Si (diamond): vary thickness of a hydrogen-capped film with (111) faces until the electron affinity is 3.65 eV (tolerance 0.01 eV). Calculated with PBE using SIESTA. Runs are available only at 9.5, 12.6, 15.8 and 18.9 Å.

First run at 15.8 Å gives 3.79 eV. Too high. One run does not show the direction, so a second run at 12.6 Å: 3.74 eV.

Right direction, not far enough. Next at 9.5 Å: 3.65 eV. This is within the tolerance around the target of 3.65 eV, so the search ends here after three runs.

The runs so far are listed below in chronological order.

```
thickness (Å)  electron affinity (eV)
15.8                             3.79
12.6                             3.74
9.5                              3.65
```